The task is to find, among 14 crystals that contain arsenic, one with a band gap of 1.2 eV, give or take 0.1 eV. Candidates are calculated one by one with rSCAN in GPAW 26.7.0. Before any of these values were calculated, the structures were relaxed using r2SCAN. The table below gives the mean atomic mass, already known, for each of the candidates.

```
candidate    structure  mean atomic mass (u)
Al6As5P             Pm                    47
Al3AsP2           P3m1                    36
Al2BAsP2         I-4m2                    34
Al2GaAs3          P3m1                    58
In2AsP          P4/nmm                    84
Ga4In2As3P3         Cm                    69
Al3GaSbAs3          Pm                    62
Al4SbAs3          Pmm2                    57
Al2GaAsP2         Imm2                    43
Ga2InSbAsP          Cm                    80
AlGa3As2P2          Cm                    56
GaIn2AsP2         P3m1                    73
Al3BiSbAs         P3m1                    81
In5Sb2As3           C2                   104
```

Earlier results for crystals that contain arsenic show that those with a higher mean atomic mass mostly have a smaller band gap, which helps to guide the choice.

First up is Al2GaAsP2: its band gap comes out at 1.8 eV. Too high, so we turn to a higher mean atomic mass, choosing Al3GaSbAs3 (62 u), which gives 1.1 eV. With that result, the search has found its crystal, after two runs.